Aim: among 8 crystals of the CsCl type, find one with a transverse speed of sound of 4.32 km/s, within 0.05 km/s. Candidates are calculated one by one with LDA in GPAW 26.7.0. Each candidate has a known volume per atom from earlier calculations. They are as follows.

\begin{tabular}{lr}
\hline
candidate & volume per atom (Å³) \\
\hline
AlRh & 12.932 \\
LuZn & 19.277 \\
AlIr & 13.107 \\
VRu & 12.805 \\
CaCd & 25.362 \\
AlCo & 10.976 \\
ScRu & 15.386 \\
FeRh & 12.647 \\
\hline
\end{tabular}

Among crystals of the CsCl type, a larger volume per atom has mostly gone with a lower transverse speed of sound in earlier results. The search uses this as a guide, within crystals of the CsCl type.

1. For ScRu, the first candidate, the transverse speed of sound is 2.75 km/s.
2. Below the target, so the search moves to a smaller volume per atom. AlCo, with 10.976 Å³, gives 4.35 km/s.

The crystal matches the target of 4.32 km/s, so no further crystals need checking.